## Locating a target formation energy within a set of crystals of 5 elements

Calculations with VASP 6.6.1 at the HSE06 level were carried out candidate by candidate to find which of 10 crystals of 5 elements has a formation energy of −1.910 eV/atom within 0.100 eV/atom.

The following table lists the mean atomic mass, already known, for each of the candidates.

```
candidate      structure  mean atomic mass (u)
CaCu2GeSe2S2          C2                 57.73
BaCaInRuO6         F-43m                 48.93
ZnCd3TeSe2S         Amm2                 90.03
Al8Ga2Sb5AsP4         C2                 58.15
CuAgHgGeS4           I-4                 71.61
MgZnGaAgS4           I-4                 49.44
BaSrScNbO6            R3                 45.88
BaScNbSnO6           R3m                 48.99
GaAgHg2Se3S           Cm                105.97
LiCdAgSiSe4          I-4                 71.40
```

Since earlier results for crystals of 5 elements show that a higher mean atomic mass mostly goes with a higher formation energy, the candidates are chosen with this in mind.

1. We began with BaSrScNbO6, whose formation energy comes out as −3.289 eV/atom.
2. The value lies below the target, and the next candidate, CuAgHgGeS4, has a higher mean atomic mass of 71.61 u. It yields −0.341 eV/atom.
3. On a linear estimate from the two most recent results, the target corresponds to a mean atomic mass near 57.92 u. The closest remaining candidate is CaCu2GeSe2S2, at 57.73 u. Its result is −0.818 eV/atom.
4. As the result is too high, BaCaInRuO6 was taken next because of its lower mean atomic mass, 48.93 u, and it gives −1.970 eV/atom.

This crystal is therefore the one that was looked for, and the search ends after four runs.